We ask what pressure brings the lattice parameter b of Sr6ZnRu2O12 (C2/m) to 5.479 Å, allowing a deviation of 0.008 Å. The answer is sought through calculations with PBE in Quantum ESPRESSO 7.5. The calculations, however, can be carried out only at the settings 0, 3, 6 and 9 GPa, and the answer must therefore be sought among these values.

A first calculation at 0 GPa yields 5.548 Å.

It is known that pressure usually shortens the lattice parameters. With the current value too high, this fixes the side on which the search must continue, and the run with 3 GPa returned 5.503 Å.

A linear estimate from the last two results places the target at about 4.6 GPa, so the next run is made at 6 GPa, the closest setting available, and gives 5.462 Å.

The search therefore stops here. The target value 5.479 Å lies between the results for the adjacent settings 3 GPa and 6 GPa, but both miss it by more than the tolerance allows. The better of the two is 6 GPa, with 5.462 Å, while a straight line through both results meets the target at approximately 4.8 GPa.